Among 15 crystals of space group C2, we look for one with a band gap of 1.05 eV within 0.20 eV, calculating the band gap with r2SCAN in VASP 6.6.1 for one candidate at a time. For the structures, we rely on a prior relaxation with PBEsol. For all candidates, the mean atomic mass is known in advance, as the following table shows.

```
candidate    mean atomic mass (u)
Ta3SiGe5                    103.8
Ta2Pb3O8                     85.5
Li2TaNbO6                    38.4
Mg3ZnGe4O12                  31.0
Ta3Si5Ge                     84.0
Nb2Pb3O8                     72.0
V2Pb3O8                      65.5
ZnAl2Te2Se2                  76.1
Hf2Si3Ge                     85.6
TiGe2O6                      32.1
ZrHfSn2Se8                   94.9
TiNiSi2Ge2                   51.3
TaGaAs                      108.5
YScAl2N4                     30.5
ZrHfSi3Ge                    71.1
```

Earlier results for crystals of space group C2 show that those with a higher mean atomic mass mostly have a smaller band gap. This guides the choice of candidates.

We calculate V2Pb3O8 first and obtain 3.05 eV. The result is too high. A higher mean atomic mass points to ZrHfSn2Se8, with 94.9 u, and the calculation gives 1.17 eV. With this value within the tolerance, the search has found its crystal after two runs.